The question is which of 11 crystals of two elements has a mean nearest-neighbour distance of 2.565 Å, within 0.020 Å. The mean nearest-neighbour distance is calculated one candidate at a time with MACE-MPA-0 in MACE 0.3.16.

For every candidate, the mean atomic mass is known in advance. It is listed below.

| candidate | mean atomic mass (u) |
|---|---|
| Ge5Sn (P3m1) | 80.3 |
| AlNi (WC type) | 42.8 |
| Ti2Mo5 (C2/m) | 82.2 |
| Os2Ge3 (P-4c2) | 119.7 |
| Ru2Si5 (P4/mmm) | 48.9 |
| PdBi (P2_1/c) | 157.7 |
| Ta5P6 (P6_3/mcm) | 99.1 |
| CaC2 (I4/mmm) | 21.4 |
| Al3Pt (Cu3Au type) | 69.0 |
| Pt3Ge2 (Cmcm) | 146.1 |
| SiSe2 (I-42d) | 62.0 |

Within crystals of two elements, the mean atomic masses and mean nearest-neighbour distances from earlier results mostly rise together. A higher mean atomic mass thus points to a larger mean nearest-neighbour distance. This guides which candidate is tried next. First, CaC2 is calculated. The result is 1.699 Å. Too low, so we move to a higher mean atomic mass. The candidate is Pt3Ge2, at 146.1 u. The calculation yields 2.571 Å. This crystal fulfils the target of 2.565 Å. The search is complete.